At what biaxial strain in the (001) plane does the in-plane stress of Sc4InN5 (I4/m) reach -6.29 GPa within 0.60 GPa? Runs with PET-OMat-S in UPET settle this. Calculations are available only at -1.5, -0.75, +0.75 and +1.5 %, so the answer must be chosen from these settings.

Starting at +1.5 % gives 4.99 GPa. It is known that more stretching needs more tensile stress. The present value is too high, so the search moves to -0.75 % and obtains -2.93 GPa. A straight line through the two latest results gives about -1.70 % for the target. The nearest available setting, -1.5 %, yields -6.15 GPa. This agrees with the target of -6.29 GPa within the tolerance, so the search ends after three runs.